Adjusting thickness of a film with (001) faces to reach a target minimum direct gap for Mg2ZnO3 (Immm)

Search over thickness of a film with (001) faces for Mg2ZnO3 (Immm): the minimum direct gap should come to 3.070 eV within 0.020 eV. Calculations: HSE06@PBE, GPAW 26.7.0. The calculations used structures previously relaxed with PBE. Runs are limited to 4.5, 9.1, 13.6 and 18.1 Å.

Run 1 at 9.1 Å yields 2.982 eV.

This is too low, but one point gives no direction. Trying 18.1 Å, which gives 3.111 eV.

Between 9.1 Å and 18.1 Å the result crosses the target. Trying 13.6 Å: 3.067 eV.

This is within the tolerance, so the search ends.